A target minimum direct gap among crystals that contain selenium

The goal is a minimum direct gap of 0.5 eV, with a tolerance of 0.1 eV, among 12 crystals that contain selenium. We work through them one by one with WC calculations in Elk. Just so it's clear, the relaxation of the structures was done earlier, with PBE.

We start with the mean atomic mass, which is known for all of them.

\begin{tabular}{lr}
\hline
candidate & mean atomic mass (u) \\
\hline
BeSe (wurtzite) & 44 \\
PbSe (rock salt) & 143 \\
CaTiSeO2 (P4/mmm) & 40 \\
BaAg2Se2 (I4/mmm) & 102 \\
GeSnSe2 (R3m) & 87 \\
Cd4SeS3 (P-43m) & 78 \\
K2SeBr6 (Fm-3m) & 71 \\
Zn2Cd2SeS3 (Pm) & 66 \\
CaHgGeSe3 (P-6) & 92 \\
Zn2SeS (P-4m2) & 60 \\
MgCdSe2 (P3m1) & 74 \\
Cd2SeS (P3m1) & 84 \\
\hline
\end{tabular}

Earlier results for crystals that contain selenium show that those with a higher mean atomic mass mostly have a smaller minimum direct gap. That gives us a way to choose the next candidate.

Let's begin with CaHgGeSe3. Its minimum direct gap is 1.4 eV. The result is above the target, so we pick a crystal with a higher mean atomic mass, namely BaAg2Se2 at 102 u, and get 0.5 eV. This is close enough to the target of 0.5 eV, so the search can stop with this crystal.